### Thickness of a film with (100) faces as a route to a target surface energy in VWSi4 (C2/m)

At which thickness of a film with (100) faces does the surface energy of VWSi4 (C2/m) reach 1.886 J/m², within 0.010 J/m²? Calculations with MACE-MPA-0 in MACE answer this. Runs can only be done at 3.9, 7.9, 11.8 and 15.7 Å.

Starting at 11.8 Å, the calculation gives 1.856 J/m². The value is too low. With only one run the direction is unknown, so the next run is at 15.7 Å. It gives 1.837 J/m². The direction was wrong. Going to the other side, at 3.9 Å, the calculation gives 2.113 J/m². Between 3.9 Å and 11.8 Å the value passes the target. A run at 7.9 Å in that range gives 1.886 J/m². This result is close enough to the target, so no further run is needed.